The search covers 12 crystals of four elements and stops at one whose elastic constant C13 is 129.70 GPa, within 7.00 GPa. Calculations use SevenNet-0 in SevenNet 0.13.0, one candidate per run.

The following table lists the volume per atom for each candidate, taken from earlier calculations.

```
candidate,structure,volume per atom (Å³)
CaHf2PbO6,P4/mmm,14.1
VSn3TeS7,R3m,24.2
Co3W3Si2Ge,P-6,13.1
CdPbSeS,R3m,25.2
Al3CuAs2Se2,P-4m2,22.8
ZnHgSn2O6,R3,12.9
SrCaV2O6,P4/mmm,11.7
Cs2Sr2BrCl5,I4/mmm,38.5
TiRuCN,R3m,10.4
Ti2CoNi2Si4,P3m1,13.8
Ca2IrSnO6,P4/mmm,13.0
La2ZrPbO6,R-3,16.8
```

The choice of candidate follows a trend from earlier results for crystals of four elements: where the volume per atom is larger, the elastic constant C13 is mostly lower. Calculation of Ca2IrSnO6 comes first and gives 88.34 GPa. Since the value is below the target, a crystal with a smaller volume per atom is chosen next. This is TiRuCN, at 10.4 Å³, and it gives 208.23 GPa. Linear estimate from the last two results: a volume per atom of about 12.1 Å³. Nearest candidate left: SrCaV2O6, with 11.7 Å³, giving 128.33 GPa. This crystal meets the target of 129.70 GPa, found after three runs.